# Finding the strain along [0001] under uniaxial stress that gives MgZnO2 (R-3m) the band gap we want

The question here is at which strain along [0001] under uniaxial stress the band gap of MgZnO2 (R-3m) reaches 3.04 eV, within 0.01 eV. We'll answer it with LDA calculations in SIESTA 5.4.2. Keep in mind that the choices are -3, -2, -1 and 0 %. We can't do a run at any other setting.

First try: -2 %, which gives 3.00 eV.

That's too low, and from one run we can't tell which way to go, so we try 0 %. It gives 2.90 eV.

A linear estimate based on the last two runs says about -2.8 %. The nearest setting we have is -3 %, giving 3.05 eV.

That lands inside the tolerance around the target of 3.04 eV, so we stop.

All the runs we just went through are collected below, in the order they were made.

```
strain (%)  band gap (eV)
-2                   3.00
0                    2.90
-3                   3.05
```